Which of 11 crystals that contain sodium has a maximum zone-centre phonon frequency without LO shift of 163.4 cm⁻¹, within 20.0 cm⁻¹? We answer this by calculating one candidate at a time with PBEsol in GPAW. The following table gives, for each candidate, the mean nearest-neighbour distance as found in earlier calculations.

```
candidate	mean nearest-neighbour distance (Å)
NaTlF2 (R-3m)	2.4564
Na2SnPbI6 (P4/mmm)	3.3194
CsNaGeBr6 (F-43m)	2.6862
Na3As (P6_3/mmc)	2.9383
Na3Li3I2Cl4 (P2/m)	2.7207
Na2Te3 (Cmce)	3.0831
NaTaO3 (P4/mbm)	2.0867
Na2Se (antifluorite)	2.9327
NaSbO3 (P4/mbm)	2.0670
Na2Se3 (Cmc2_1)	2.6808
NaBiS2 (R-3m)	2.8408
```

Earlier results for crystals that contain sodium show that those with a larger mean nearest-neighbour distance mostly have a lower maximum zone-centre phonon frequency without LO shift. This guides the choice of the next candidate. Run 1: NaBiS2, which gives 252.5 cm⁻¹. Since we are above the target, we move to a larger mean nearest-neighbour distance. Na3As, at 2.9383 Å, gives 211.7 cm⁻¹. From a linear estimate through the two most recent results, the target should lie at a mean nearest-neighbour distance of about 3.0537 Å. The next candidate is Na2Te3, with 3.0831 Å, and it gives 156.9 cm⁻¹. This value matches the target of 163.4 cm⁻¹, so the crystal is the one sought, and we stop here.